The volume per atom of AlAgTe2 (I-42d) as a function of strain along [110] under uniaxial stress

To pin down the strain along [110] under uniaxial stress at which AlAgTe2 (I-42d) had a volume per atom of 29.939 Å³, within 0.010 Å³, a series of PBEsol runs was made in the unnamed code. Only a fixed set of settings was available for the simulations: -1.6, -0.8, 0, +0.8 and +1.6 %.

The initial run was made at -1.6 % and gave 29.717 Å³.

The value so far was too low. Since stretching a crystal usually gives it more volume, the next run used 0 %, which gave 29.872 Å³.

The last two runs, joined by a straight line, pointed to roughly +0.69 %. At +0.8 %, the closest setting on offer, the result was 29.944 Å³.

That settled it. The result lay within the tolerance, and three runs had been enough.

The table that follows records all the runs in the order they took place.

```
strain (%)  volume per atom (Å³)
-1.6                      29.717
0                         29.872
0.8                       29.944
```